# Searching over the biaxial strain in the (10-10) plane for a target density in TaWC2 (R-3m)

This section shows how the biaxial strain in the (10-10) plane needed for a density of 15.1 g/cm³ in TaWC2 (R-3m) can be found by calculation. We accept a deviation of 0.1 g/cm³ and use PET-MAD-S 1.6 in UPET. It should be kept in mind that runs are possible at -4.5, -3, -1.5 and 0 % and at no other settings.

At −4.5 %, the calculated value is 15.8 g/cm³. The current value is too high. From physics we expect the following: stretching a crystal usually lowers its density. Following this, we continue with −3 % and obtain 15.6 g/cm³.

The last two runs define a straight line, which crosses the target at approximately +0.7 %. At the nearest available setting, 0 %, we obtain 15.1 g/cm³. With this result the target is met within the tolerance. In total the search required three runs.